## Search among crystals of space group Amm2 that contain aluminium for a target Debye temperature

Sought: one of 11 crystals of space group Amm2 that contain aluminium with a Debye temperature of 602.30 K, within 30.00 K. Candidates are calculated one at a time with PBEsol in VASP. For each candidate, the volume per atom from earlier calculations is:

```
candidate   volume per atom (Å³)
Al4Sb3P                     26.9
AlGaB2N4                     8.2
TiNbAl4                     15.7
La2AlSi                     26.2
AlB3N4                       7.0
AlB3As4                     15.9
Al3GaSb3As                  27.6
AlB3Sb4                     20.7
AlB3P4                      13.7
Al4Sb3As                    27.7
Al2Ga2AsP3                  20.9
```

Earlier results for crystals of space group Amm2 that contain aluminium show that a larger volume per atom mostly goes with a lower Debye temperature. This guides the choice of candidates.

1. Starting with AlB3Sb4 gives a Debye temperature of 372.62 K.
2. The result lies below the target, so AlB3As4 is tried next, as its volume per atom is smaller (15.9 Å³). It gives 541.46 K.
3. The last two results, joined by a straight line, suggest a volume per atom of about 14.2 Å³. The nearest candidate still available is AlB3P4 at 13.7 Å³. It gives 818.20 K.
4. Drawing a straight line through the two most recent results points to a volume per atom of roughly 15.4 Å³. Among the candidates left, TiNbAl4 lies closest, at 15.7 Å³, and its calculation returned 586.62 K.

The result is within the tolerance. This crystal is the one sought, found after four runs.